Target density for Li2PdI6 (I4/mmm): search over pressure

This search targets a density of 4.58 g/cm³, within 0.02 g/cm³, for Li2PdI6 (I4/mmm), varying the pressure. All runs use PBE in GPAW. Runs can be performed at 0, 0.5, 1 and 1.5 GPa, and at no other setting.

At 0 GPa, the first run yields 4.46 g/cm³.

It is known that pressure raises the density. As the value was too low, the search moved to 0.5 GPa, and the result was 4.59 g/cm³.

The result agrees with the target of 4.58 g/cm³ within the tolerance, so no further runs were made.